Finding the pressure that gives KScZr2O6 (Amm2) the wanted mean nearest-neighbour distance

We look for the pressure that gives KScZr2O6 (Amm2) a mean nearest-neighbour distance of 2.05 Å, within 0.01 Å, using PBEsol calculations in the unnamed plane-wave code. The settings that can be run are 0, 4, 8 and 16 GPa, and nothing in between.

At 0 GPa, the first run gives 2.09 Å. So far the result is too high, and it is known that pressure usually brings the atoms closer together. The search therefore continues with 4 GPa and obtains 2.08 Å. Taking a straight line through the last two points, the target falls at about 16.0 GPa. Running at the nearest setting, 16 GPa, gives 2.05 Å. Since this is within the tolerance, no further runs are needed. In total the search took three runs.